We searched for the biaxial strain in the (0001) plane that brought the strain normal to the plane of GeBiSbTe4 (R3m) to -1.133 %, within 0.200 %, using PBEsol calculations in VASP. Only the settings -2, -1, +1 and +2 % were accessible to the calculations.

We started at -2 %, which gave 2.387 %.
The result was too high, and it is known that a crystal that is stretched in a plane usually gets thinner across it. The search therefore moved to -1 %, which gave 1.154 %.
A straight line through the last two runs reached the target at about +0.9 %. The nearest available setting was +1 %, which gave -1.045 %.
This was within the tolerance, and the search ended there.